# Search over pressure for a given Young's modulus in Ga2O3 (R-3c)

PBEsol calculations in VASP 6.6.1 are used to find at which pressure the Young's modulus of Ga2O3 (R-3c) equals 269.34 GPa, within 2.00 GPa. Calculations can be carried out only at the following settings: 0, 3, 6 and 12 GPa.

The first run, at 0 GPa, gives 248.74 GPa. Because the opening run used the extreme setting and fell short of the target, the remaining options all lie on one side of it. Next in line is 3 GPa, with a result of 259.04 GPa.

Using a straight line through the last two runs, the estimate is about 6.0 GPa. The nearest setting, 6 GPa, yields 268.63 GPa. This meets the target of 269.34 GPa within the tolerance, and no further runs are needed after three runs.

Below, each run described above appears in the sequence in which it was performed.

| pressure (GPa) | Young's modulus (GPa) |
|---|---|
| 0 | 248.74 |
| 3 | 259.04 |
| 6 | 268.63 |